The biaxial strain in the (11-20) plane at which the in-plane stress of GaCo4Ge3 (R3) attains 1.8 GPa, within 0.3 GPa, was located by means of CHGNet 0.3.0 calculations in the chgnet package. Runs are available at -2, -1, +1 and +2 % and at no other settings.

We began at +2 %, which yielded 3.1 GPa.

The value obtained so far was too high. Since more stretching needs more tensile stress, the next run used -1 %, which gave -1.5 GPa.

A straight line through the last two points reaches the target at about +1.2 %. The nearest available setting is +1 %, which gave 1.7 GPa.

With this value inside the tolerance, the search was concluded.